The task is set for KLaRu2O6 (I-42m). At which biaxial strain in the (001) plane does its mean nearest-neighbour distance come to 2.1075 Å, within 0.0010 Å? Calculations with r2SCAN in VASP 6.6.1 are used to answer this. Only the settings -1.5, -0.75, 0, +0.75 and +1.5 % are available for runs.

First, -0.75 % is tried. It gives 2.0943 Å. +0.75 % is chosen next. The reason is that the current value is too low and stretching a crystal usually moves its atoms apart. The run at +0.75 % gives 2.1051 Å. The step went the right way. It fell short, so +1.5 % is taken next. It gives 2.1077 Å. This lies within the tolerance of the target. The search is finished after three runs.

The following table shows all runs described so far. Earlier runs are placed first.

```
strain (%)  mean nearest-neighbour distance (Å)
-0.75                                    2.0943
0.75                                     2.1051
1.5                                      2.1077
```